Which of 14 films with (11-20) faces that contain lead has a work function of 3.687 eV, within 0.040 eV? The work function is calculated with PBE in VASP, one candidate at a time.

Values of the mean nearest-neighbour distance are available for all candidates from earlier calculations. They are set out in the following table.

```
candidate,crystal structure,film,mean nearest-neighbour distance (Å)
Pb2TeS(11-20),R-3m,6.7 Å,2.968
Si4GePb(11-20),P3m1,6.1 Å,2.411
MgPb(11-20),R-3m,5.3 Å,3.106
PbBi2Sb(11-20),–,"9 Å, Pb at the surface",3.052
Pb2TeSe(11-20),R-3m,6.8 Å,3.081
PbSnS2(11-20),R-3m,6.3 Å,2.785
Si6SnPb(11-20),R3m,4.1 Å,2.463
TaPbSe2(11-20),P-6m2,7.0 Å,2.663
Pb2SeS(11-20),R-3m,6.5 Å,2.940
SiPbC2(11-20),P6_3mc,8.5 Å,1.951
GaIr2Pb(11-20),P-6m2,7.9 Å,2.554
Sr2Ag2PbAs(11-20),P-6m2,9.4 Å,2.867
GeSn2Pb(11-20),P3m1,9.2 Å,2.763
Si2Pb(11-20),P3m1,6.3 Å,2.528
```

Among films with (11-20) faces that contain lead, those with a larger mean nearest-neighbour distance have mostly been found to have a smaller work function. The choice is guided accordingly.

1. The search is begun with Pb2TeS(11-20), for which 4.409 eV is obtained.
2. Since the result is too high, a larger mean nearest-neighbour distance is required. The candidate MgPb(11-20) (3.106 Å) gives 3.706 eV.

This is the crystal that was sought, and the search ends after two runs.